**Hunting for a particular defect formation energy among point defects in crystals that contain oxygen**

Which of 14 point defects in crystals that contain oxygen has a defect formation energy of 2.7 eV, to within 0.5 eV? To find out, the defect formation energy is calculated for one candidate at a time with PBEsol in VASP. The table that follows sets out the outward shift of the neighbours for each candidate, taken from earlier calculations.

```
candidate  crystal structure                                               defect  mean outward shift of neighbours (Å)
Li3Ti8O16              P-4m2            O vacancy (site 4 of 4), cell of 26 atoms                                 0.066
La5YO9                    R3           La vacancy (site 3 of 3), cell of 29 atoms                                 0.158
ScAl3O6                   Cm  O vacancy (next to 2 Al and 1 Sc), cell of 29 atoms                                -0.023
NaLiY2O4                P2_1     Na-on-Y antisite (site 2 of 2), cell of 32 atoms                                 0.113
Al3InO6                   R3           Al vacancy (site 1 of 3), cell of 39 atoms                                 0.202
Y2ScAlO6                 R-3                         Al vacancy, cell of 39 atoms                                 0.155
Zr3SiO8                P-43m                         Si vacancy, cell of 47 atoms                                 0.273
CrFeO3                   R32                         Cr vacancy, cell of 39 atoms                                 0.165
Sc2ZnSiO6             P2_1/c                  Si-on-Zn antisite, cell of 40 atoms                                -0.242
Si3GeO8                 C2/m           Si vacancy (site 2 of 2), cell of 35 atoms                                 0.108
AlGaIn2O4              P-3m1            O vacancy (3-fold site), cell of 31 atoms                                 0.097
ZnAl2O4               spinel                          O vacancy, cell of 27 atoms                                -0.093
Al4GeO8                 C2/m           Al vacancy (4-fold site), cell of 25 atoms                                 0.155
Bi2SeO2               I4/mmm                  Se-on-Bi antisite, cell of 25 atoms                                -0.047
```

Looking at earlier results for point defects in crystals that contain oxygen, a larger outward shift of the neighbours generally comes with a higher defect formation energy. This trend, limited to point defects in crystals that contain oxygen, shapes the search.

First up is the O vacancy in ScAl3O6: its defect formation energy comes out at 6.4 eV.

That is too high, so the next candidate should have a smaller outward shift of the neighbours: the O vacancy in ZnAl2O4, with -0.093 Å. It gives 5.9 eV.

To bring the value down, the next choice has a smaller outward shift of the neighbours: the Si-on-Zn antisite in Sc2ZnSiO6, at -0.242 Å, giving 3.1 eV.

The search ends with the Si-on-Zn antisite in Sc2ZnSiO6, which gives 3.1 eV and so meets the target, after three runs.